Which of 11 crystals of space group Cmmm attains a volume per atom of 11.78 Å³, within a tolerance of 0.50 Å³? Candidates are calculated in turn, at the PBE level in the unnamed plane-wave code.

The following table lists the known mean atomic mass of all candidates.

| candidate | mean atomic mass (u) |
|---|---|
| Li3Si2N | 15.2 |
| Sr5AlO2 | 62.1 |
| ZnBe2Se3 | 53.4 |
| B3I2 | 57.2 |
| Zn3CdO | 64.9 |
| Al4O | 24.8 |
| Si | 28.1 |
| Bi2Se3 | 131.0 |
| Sc3H2 | 27.4 |
| SiB2 | 16.6 |
| SiGe6 | 66.3 |

Among crystals of space group Cmmm, a higher mean atomic mass has generally gone together with a larger volume per atom in earlier results. The search makes use of this.

Starting with Bi2Se3, one obtains a volume per atom of 31.43 Å³. To lower the result, a candidate with a lower mean atomic mass is needed, and SiB2 (16.6 u) is calculated next, giving 12.04 Å³. The target of 11.78 Å³ is matched to within the tolerance, and the search among the crystals stops here.